This entry records a search for the pressure at which LuNbSe2O2 (P-4m2) has a lattice parameter a of 3.4287 Å, to within 0.0100 Å. All runs use LDA in VASP 6.6.1. No settings other than 0, 2, 4 and 8 GPa could be computed in this series.

The first run, at 0 GPa, gave 3.5152 Å. Since the value so far is too high and pressure usually shortens the lattice parameters, the search continued with 2 GPa. This run gave 3.4822 Å. The last two results, joined by a straight line, indicate roughly 5.2 GPa. At 4 GPa, the closest setting, the result was 3.4541 Å. The result moved towards the target without reaching it. A run further on, at 8 GPa, gave 3.4011 Å. No available setting gives a result within the tolerance. The two settings on either side of the target of 3.4287 Å are 4 GPa and 8 GPa, and the closer of them is 4 GPa, which gave 3.4541 Å. Linear interpolation between their results indicates a setting of about 5.9 GPa.